From 9 crystals that contain phosphorus, a crystal with a minimum direct gap of 2.123 eV, within 0.300 eV, was sought. Each candidate was calculated individually with r2SCAN0 in the unnamed code. Prior to these calculations, the structures were relaxed with PBE.

Known values of the mean atomic mass for all candidates were as follows.

| candidate | structure | mean atomic mass (u) |
|---|---|---|
| Ga2P3H3O9 | P6_3/m | 22 |
| CoP2 | P2_1/c | 40 |
| Ga4SbAsP2 | R3m | 67 |
| Sc2P3H3O9 | P6_3/m | 19 |
| Al4SbAsP2 | R3m | 46 |
| InBSbP | R3m | 70 |
| In4SbAsP2 | R3m | 90 |
| InTlP2 | R3m | 95 |
| AlInSbP | R3m | 74 |

For crystals that contain phosphorus, previous results indicated that a higher mean atomic mass was mostly accompanied by a smaller minimum direct gap. This trend was used to choose the next candidate.

The first candidate was Sc2P3H3O9, for which the minimum direct gap came out as 7.915 eV. Since the value exceeded the target, the next candidate had a higher mean atomic mass. This was InBSbP (70 u), which gave 1.929 eV. This crystal was therefore the one sought, and the search ended.